Finding the biaxial strain in the (0001) plane that gives Sb2TeSe2 (R-3m) its desired volume per atom

At which biaxial strain in the (0001) plane does the volume per atom of Sb2TeSe2 (R-3m) reach 28.21 Å³, within 0.05 Å³? Calculations with PBE+D3(BJ) in VASP 6.6.1 are used to answer this question. Calculations are available only at the following settings: 0, +1, +2 and +3 %.

At +1 %, the starting point, the calculation returns 28.10 Å³. It is well established that stretching a crystal usually gives it more volume. As the current result was too low, the setting +2 % was the sensible next choice, and it returned 28.34 Å³. Between the neighbouring settings +1 % and +2 %, the results straddle 28.21 Å³, and neither is close enough to count as a success. Of the two, +1 % comes nearer, giving 28.10 Å³. A linear estimate places the target at roughly +1.5 %.